## Sc2MnSe4 (spinel): adjusting strain along [001] under uniaxial stress to reach a given volume per atom

We looked for the strain along [001] under uniaxial stress that brings the volume per atom of Sc2MnSe4 (spinel) to 24.490 Å³ (tolerance 0.010 Å³), calculating with SevenNet-l3i5 in SevenNet 0.13.0. We can carry out calculations at -4.5, -3, -1.5 and 0 %, and at no other settings.

Starting at -3 %, we obtain 24.594 Å³.

At this stage the value is too high. Given that stretching a crystal usually gives it more volume, the next setting is -4.5 %, at 24.490 Å³. That falls within the tolerance, which ends the search after two runs.